The question here is which strain along [010] under uniaxial stress gives Ge2SiN4 (Pm) a transverse strain of 0.346 %, within 0.040 %. I calculated it with PET-OMAD-S+D3(BJ) in UPET. Runs are possible at -2, -1, +1 and +2 % and at no other settings.

Starting at +2 %, I get -0.420 %.

The result so far is too low. Since a crystal that is stretched in one direction usually shrinks across it, I moved to -1 %, which gives 0.216 %.

From a linear estimate over the last two runs, the target should be near -1.6 %. The nearest setting I can use is -2 %: 0.427 %.

The search ends without a match. The target of 0.346 % lies between the results for -2 % and -1 %, which are neighbouring settings, but neither is within the tolerance. The closest is -2 %, with 0.427 %. A straight line between the two results reaches the target at about -1.6 %.

Here are all the runs described above, in the order I made them.

| strain (%) | transverse strain (%) |
|---|---|
| 2 | -0.420 |
| -1 | 0.216 |
| -2 | 0.427 |